To find which of 9 films that contain oxygen reaches an ionisation energy of 5.2 eV (within 0.1 eV), I ran r2SCAN+rVV10 in the unnamed plane-wave code on one candidate after another. For each candidate, the mean nearest-neighbour distance is known from earlier calculations and is shown below.

| candidate | crystal structure | film | mean nearest-neighbour distance (Å) |
|---|---|---|---|
| LiNbO3(0001) | R-3 | 14.2 Å | 1.92 |
| MgTiO3(0001) | R-3 | 13.9 Å | 1.89 |
| NaCoO2(11-20) | R-3m | 7.2 Å | 1.97 |
| Ca2PtO4(100) | Pbam | 5.7 Å | 2.07 |
| InCuO2(11-20) | P6_3/mmc | 8.4 Å | 1.89 |
| TiO2(110) | rutile | 13.0 Å | 1.86 |
| SiGeN2O(010) | Cm | 6.0 Å | 1.67 |
| MgZnO2(010) | Pmc2_1 | 11.2 Å | 1.92 |
| ZrGe2O6(10-10) | P-31m | 12.7 Å | 1.86 |

In earlier results for films that contain oxygen, the ones with a larger mean nearest-neighbour distance mostly had a lower ionisation energy, which is what I used here.

I began with NaCoO2(11-20). Its ionisation energy comes out at 3.7 eV. To bring the value up, TiO2(110) is chosen for its smaller mean nearest-neighbour distance (1.86 Å). Result: 7.7 eV. This is too high, so a crystal with a larger mean nearest-neighbour distance is next: MgZnO2(010), with 1.92 Å. It gives 5.2 eV. So this crystal is the answer, after three runs.